Calculations with PBEsol in GPAW determine at which biaxial strain in the (010) plane the density of Al3InO6 (Cm) reaches 4.40 g/cm³, to within 0.01 g/cm³. No setting other than 0, +0.8, +1.6 and +2.4 % can be run.

The search starts at 0 %, which gives 4.55 g/cm³. The current value is too high, and stretching a crystal usually lowers its density. This points to +1.6 % as the next setting. It gives 4.45 g/cm³. A straight line through the two latest results meets the target near +2.40 %, so the next run uses +2.4 % and gives 4.40 g/cm³. The result lies close enough to 4.40 g/cm³, within the tolerance, and the search is complete.